### Searching crystals of space group P3m1 for a target maximum instantaneous d-shell moment

Using PBEsol+DMFT in w2dynamics, I calculate the maximum instantaneous d-shell moment of 12 crystals of space group P3m1 one at a time until one gives 0.96 μB within 0.04 μB. Before these calculations, the structures were relaxed with r2SCAN. The calculations assume a paramagnet at 600 K. Earlier calculations provide the maximum lasting d-shell moment for each candidate, as follows.

| candidate | max. lasting moment of a d shell (μB) |
|---|---|
| HfNbAlN3 | 0.11 |
| Al3NiIrRu | 0.09 |
| HfTaNb2C2 | 0.07 |
| TiWSiC3 | 0.09 |
| In3NiAg | 0.01 |
| Ta2V2CN | 0.19 |
| TiMoSiC3 | 0.19 |
| TiCrSiC3 | 1.36 |
| Ti2VSiC4 | 0.24 |
| HfCuN2 | 0.02 |
| Nb2V2CN3 | 0.23 |
| MoSi3C4 | 0.15 |

Among crystals of space group P3m1, those with a larger maximum lasting d-shell moment have mostly shown a larger maximum instantaneous d-shell moment in earlier results. I relied on this when selecting candidates. My first calculation is for TiWSiC3 and gives 1.47 μB. The result is too high. I move to a smaller maximum lasting d-shell moment and try In3NiAg (0.01 μB), which gives 0.94 μB. With this result, the search is complete. This is the crystal I was after.